**Control of the thickness of a film with (110) faces to set the electron affinity of LiCl (rock salt)**

The target is an electron affinity of 1.48 eV ± 0.01 eV for LiCl (rock salt). The thickness of a film with (110) faces is varied and each setting is evaluated with PBEsol in Quantum ESPRESSO. Calculations are available only at the following settings: 3.6, 7.2, 10.7 and 14.3 Å.

The search starts at 7.2 Å, giving 1.61 eV.

Since the value is too high and its dependence on the setting is unknown, a second point at 3.6 Å is calculated: 1.74 eV.

The change was in the wrong direction. Reversing to 10.7 Å gives 1.52 eV.

Proceeding in the same direction to 14.3 Å gives 1.49 eV.

This lies within the tolerance, and the search ends.